### Finding a crystal among films that contain tungsten that has the wanted electron affinity

Question: which of 9 films that contain tungsten reaches an electron affinity of 5.380 eV, to within 0.050 eV? Candidates are run one after another with PBEsol in the unnamed code.

Earlier calculations have already provided the mean nearest-neighbour distance for all candidates. They are:

<table>
<tr><th>candidate</th><th>crystal structure</th><th>film</th><th>mean nearest-neighbour distance (Å)</th></tr>
<tr><td>Ta2WMoN4(010)</td><td>Cm</td><td>6.1 Å</td><td>1.953</td></tr>
<tr><td>TiWO5(100)</td><td>Pmn2_1</td><td>5.7 Å</td><td>1.781</td></tr>
<tr><td>SrW2O6(010)</td><td>C2/m</td><td>13.2 Å</td><td>1.934</td></tr>
<tr><td>WPbS4(001)</td><td>I4_1/a</td><td>3.9 Å</td><td>2.314</td></tr>
<tr><td>WPbO4(001)</td><td>I4_1/a</td><td>14.9 Å</td><td>1.916</td></tr>
<tr><td>W2CO(11-20)</td><td>P3m1</td><td>7.3 Å</td><td>2.012</td></tr>
<tr><td>TiWSi2Ge2(110)</td><td>F222</td><td>4.1 Å</td><td>2.469</td></tr>
<tr><td>WO3(100)</td><td>P4/ncc</td><td>13.1 Å</td><td>1.795</td></tr>
<tr><td>RuWO4(001)</td><td>P-42_1m</td><td>17.0 Å</td><td>1.898</td></tr>
</table>

The choice is guided by earlier results for films that contain tungsten, where the electron affinity is mostly smaller when the mean nearest-neighbour distance is larger. The search begins with WPbS4(001), at 4.889 eV. Since that is too low, we pick Ta2WMoN4(010), whose mean nearest-neighbour distance is smaller at 1.953 Å. Its result is 3.754 eV. The rule of thumb fails for Ta2WMoN4(010), whose result is further from the target. So the mean nearest-neighbour distance alone isn't enough, and the search continues. Since that is too low, we pick TiWO5(100), whose mean nearest-neighbour distance is smaller at 1.781 Å. Its result is 5.396 eV. This crystal is the one we were after, and the search ends.